The task is to find, among 9 crystals of space group Pmm2 that contain nitrogen, a crystal whose maximum zone-centre phonon frequency without LO shift is 397.6 cm⁻¹ to within 10.0 cm⁻¹. Candidates are computed one by one with r2SCAN in VASP.

For each candidate the mean atomic mass is known in advance, as shown in the following table.

| candidate | mean atomic mass (u) |
|---|---|
| AlGaPN | 35.42 |
| WMoN2 | 76.95 |
| TiMoN2 | 42.96 |
| Al3BN4 | 18.47 |
| TaWN2 | 98.20 |
| GaAl3N4 | 25.84 |
| TaNb2VN4 | 59.22 |
| GaIn3As3N | 81.62 |
| TaNb3As2N2 | 79.69 |

For crystals of space group Pmm2 that contain nitrogen, previous results suggest that the maximum zone-centre phonon frequency without LO shift is mostly lower where the mean atomic mass is higher. The choice is guided by this. We start with TiMoN2, whose maximum zone-centre phonon frequency without LO shift comes out as 626.4 cm⁻¹. That is too high, so next we take a crystal with a higher mean atomic mass: GaIn3As3N, whose mean atomic mass is 81.62 u. It gives 404.5 cm⁻¹. This result is within the tolerance of the target value, so the search stops, having needed two runs.